Strain along [0001] under uniaxial stress required for a given Fermi velocity in Hf2CN (R-3m)

The aim is the strain along [0001] under uniaxial stress giving Hf2CN (R-3m) a Fermi velocity of 9.064 ×10⁵ m/s, within 0.020 ×10⁵ m/s, found by LDA calculations in GPAW 26.7.0. Values exist only at 0, +1, +2 and +3 %, with no intermediate settings.

A first calculation at 0 % yields 9.149 ×10⁵ m/s.

The next run uses +2 % and gives 8.947 ×10⁵ m/s. It lies on the only remaining side, because the first run, at an extreme setting, was too high.

A linear estimate places the target at about +0.8 %. The run at the nearest setting, +1 %, yields 9.062 ×10⁵ m/s.

The target of 9.064 ×10⁵ m/s is thus met within the tolerance.